Task: find which of 14 crystals of four elements has a volume per atom of 13.901 Å³, within 0.600 Å³. Volume per atom is calculated one candidate at a time with SevenNet-l3i5 in SevenNet. The table gives the known mean atomic mass of every candidate.

```
candidate    structure  mean atomic mass (u)
TiSi2SnC2         P3m1                    41
LuScTi2O6        P-3m1                    41
In3AuAs3P         Amm2                   100
LaNbPb2O6         Pmm2                    74
TaGaSn2O6       P4/mmm                    58
NbPb2BiO6         I4/m                    81
Ta2NbAs2P           Pm                   106
Ga2CdGeN4          I-4                    48
LaGdCuO4          Cmmm                    61
CoNi2IrSi4          Pm                    60
Ag3Bi2SbTe6      P-3m1                   136
LaTi2BiO6           Cm                    54
Ga2InAs2P         P3m1                    73
Ba2ZrTiS6         Pmm2                    61
```

Among crystals of four elements, a higher mean atomic mass has mostly gone with a larger volume per atom in earlier results. The search uses this to choose candidates.

First run: CoNi2IrSi4, giving 12.740 Å³.

The value is too low. LaGdCuO4, whose mean atomic mass is higher at 61 u, gives 13.816 Å³.

The result lies within the tolerance, so the search stops at this crystal.